To find at which thickness of a film with (110) faces the ionisation energy of InCuSe2 (I-42d) comes to 4.987 eV, within 0.008 eV, we ran calculations with PBEsol in GPAW. The available settings are limited to 6.1, 8.2, 10.2 and 12.2 Å, and no runs are possible between or beyond them.

A first run at 8.2 Å gives 5.048 eV.

The result is too high. To see which way to move, a second run is made at 12.2 Å, giving 4.991 eV.

The value falls within the tolerance of the target, which completes the search in two runs.